Using PBEsol in GPAW, we calculate the longitudinal speed of sound of 16 crystals that contain germanium one by one until a value of 4.62 km/s, within 0.10 km/s, is found.

The following table lists the volume per atom of the candidates, taken from earlier calculations.

\begin{tabular}{lrr}
\hline
candidate & structure & volume per atom (Å³) \\
\hline
SiGe3 & P-4m2 & 22.18 \\
SiGe2Pb & P-4m2 & 25.87 \\
NbCoGe & half-Heusler & 14.98 \\
SiGe & NiAs type & 17.74 \\
NbWSi3Ge & P4mm & 14.27 \\
HfGe2SnO8 & Cmm2 & 10.89 \\
SiGe11 & Cm & 22.71 \\
Ru4Si3Ge & R3 & 13.23 \\
GeSe & rock salt & 21.42 \\
Si2Ge & I-4m2 & 20.99 \\
Ga4Ge2SeS & I-4 & 23.04 \\
HfPdGe & half-Heusler & 18.63 \\
GeSb & rock salt & 23.45 \\
GeC3O8 & C2 & 8.85 \\
SiGe2Pb & Pmm2 & 26.02 \\
SrLi2GeS4 & I-42m & 20.54 \\
\hline
\end{tabular}

Among crystals that contain germanium, a larger volume per atom mostly goes with a lower longitudinal speed of sound, according to earlier results. The search uses this trend. For NbWSi3Ge, the first candidate, the longitudinal speed of sound comes out as 7.00 km/s. Since the result exceeds the target, the next candidate has a larger volume per atom. This is SiGe2Pb (Pmm2) (26.02 Å³), which gives 4.05 km/s. A straight line through the two most recent results meets the target at a volume per atom near 23.75 Å³. The nearest remaining candidate, GeSb with 23.45 Å³, gives 4.17 km/s. This is below the target, so a crystal with a smaller volume per atom is next: GeSe, with 21.42 Å³. It gives 4.79 km/s. A straight line through the last two results puts the target at a volume per atom of about 21.98 Å³. Of the remaining candidates, SiGe3 comes nearest (22.18 Å³), and it gives 5.63 km/s. The value for SiGe3 lies further from the target than expected from the volume per atom. This shows that the volume per atom is not all that counts. The search proceeds. Being above the target, the result calls for a larger volume per atom. The next candidate, Ga4Ge2SeS at 23.04 Å³, gives 4.66 km/s. The search ends with Ga4Ge2SeS, whose result of 4.66 km/s agrees with 4.62 km/s within the tolerance.